I search for the pressure at which the shortest interatomic distance of AgI (rock salt) comes to 2.87 Å, accepting a deviation of 0.01 Å. Each run is a PBE+D3(BJ) calculation in the unnamed code. For the calculations, I am limited to -2, -1, 0, 0.3, 0.7, 1.5, 3, 5, 7.5 and 10 GPa.

The first run, at 0.7 GPa, gives 3.00 Å. The result is too high. I know that pressure usually brings the atoms closer together, so the next setting is 5 GPa. It gives 2.93 Å. From the last two points, a straight line gives roughly 8.69 GPa. The closest setting I can use is 7.5 GPa, and it gives 2.89 Å. That moved toward the target but fell short. I continue to 10 GPa and get 2.87 Å. The result lies within the tolerance, and I end the search.